We searched for the pressure at which La2AlFeO6 (P4/mmm) had a lattice parameter a of 3.8221 Å, allowing a deviation of 0.0050 Å. All runs used PET-OMat-S in UPET. We could only run calculations at 0, 3, 6 and 12 GPa, so we limited the search to these settings.

Our first run was at 0 GPa. It gave 3.8352 Å. At this point the value was too high. We knew that pressure usually shortens the lattice parameters, so we chose 3 GPa as the next setting, on the side that this pointed to. It gave 3.8111 Å. Neither 0 GPa nor 3 GPa gave a result within the tolerance, although the target of 3.8221 Å fell between them, and no setting lay between these two. The best we could do was 3 GPa, at 3.8111 Å. Drawing a straight line between the two results, we estimated that the target would be reached at about 1.6 GPa.